Search of crystals of space group P4/mmm for a set value of density

Which of 14 crystals of space group P4/mmm has a density of 8.383 g/cm³, within 0.200 g/cm³? To answer this, the density is calculated for one candidate at a time with MACE-MPA-0 in MACE 0.3.16. Known values of mean atomic mass for the candidates are as follows.

```
candidate   mean atomic mass (u)
Pb4Te3Se                     161
BaSr2Ti3O9                    40
Sr3Hf2SnO9                    59
AlGaRu2                       75
Ti2TaNbC4                     52
GaInP2                        62
SnPb                         163
Zn4Bi2S                      102
La2NiSnO6                     55
Ba2YCu3O8                     49
La2YTi3O9                     44
InPd5As                      103
Ni8CN                         50
TaCo6Mo                       79
```

The choice is guided by earlier results for crystals of space group P4/mmm: within that group, those with a higher mean atomic mass mostly show a higher density.

Beginning with BaSr2Ti3O9, the result is 5.297 g/cm³.

Since the result falls short of the target, Zn4Bi2S is chosen next for its higher mean atomic mass of 102 u. Its value is 6.627 g/cm³.

That falls short, so the next candidate is Pb4Te3Se, with a higher mean atomic mass of 161 u. The calculation gives 7.835 g/cm³.

The value is too low. A crystal with a higher mean atomic mass is taken next, SnPb (163 u), and gives 8.482 g/cm³.

The search therefore ends here, after four runs, with this crystal as the answer.